### Adjustment of biaxial strain in the (100) plane to reach a target mean nearest-neighbour distance in PtW (Pmma)

The aim is to determine at which biaxial strain in the (100) plane the mean nearest-neighbour distance of PtW (Pmma) reaches 2.713 Å, within 0.004 Å. This is addressed with calculations at the r2SCAN level in GPAW. Calculations are available only at -3, -2, -1 and 0 %.

A first calculation at 0 % yields 2.743 Å.

The value obtained so far is too high. Since stretching a crystal usually moves its atoms apart, the next setting is -2 %, which gives 2.688 Å.

A straight line through the two most recent results suggests the target near -1.1 %. The closest available setting is at -1 %, and there the value is 2.715 Å.

The value is thus close enough to the target of 2.713 Å, and the search concludes.